## Locating the pressure at which MnSi (P2_13) attains a prescribed shortest interatomic distance

We ask what pressure brings the shortest interatomic distance of MnSi (P2_13) to 2.211 Å, allowing a deviation of 0.006 Å. The answer is sought through calculations with r2SCAN in the unnamed plane-wave code. Runs are possible at no settings other than 0, 0.9, 1.8, 2.1, 4.2, 4.5, 9, 15 and 22.5 GPa, so the question can be answered only to within the spacing of this set.

Starting at 15 GPa, one obtains 2.272 Å. It is known that pressure usually brings the atoms closer together. With the current value too high, this fixes the side on which the search must continue, and the run with 22.5 GPa returned 2.208 Å. This meets the target 2.211 Å within the tolerance, which concludes the search after two runs. Interpolating between the runs, one would reach exactly 2.211 Å at about 22.148 GPa.